Out of 10 crystals that contain ruthenium, one with a density of states near the Fermi level of 0.988 states/eV per atom is wanted, within 0.030 states/eV per atom. The density of states near the Fermi level of each candidate is calculated separately, with RPBE in SIESTA. All calculations used structures that had been relaxed beforehand with PBEsol.

Below is a table of the candidates and their known mean atomic mass.

```
candidate,structure,mean atomic mass (u)
AlRuBi2O6,R-3,64.2
NiRuSi4,R-3m,45.4
Nb2FeRu,P4/mmm,85.7
MnRu3,P6_3/mmc,89.5
CoNiRu2,P2/m,79.9
RuRe,R-3m,143.6
Al2CoRu,P4/mmm,53.5
Sr2NbRuO6,I4/m,46.5
Nb2Co3Ru3,P-4m2,83.2
HfRuSn2O6,P4/mmm,61.3
```

The selection is guided by a trend seen in earlier results for crystals that contain ruthenium: a higher mean atomic mass mostly comes with a higher density of states near the Fermi level. First, HfRuSn2O6 is calculated, giving 0.351 states/eV per atom. This is too low, so the next candidate has a higher mean atomic mass: MnRu3, whose mean atomic mass is 89.5 u. It gives 0.931 states/eV per atom. The result is below the target. We therefore move to a crystal with a higher mean atomic mass, namely RuRe (143.6 u), which gives 0.982 states/eV per atom. The result lies within the tolerance, which makes this the crystal the search set out to find.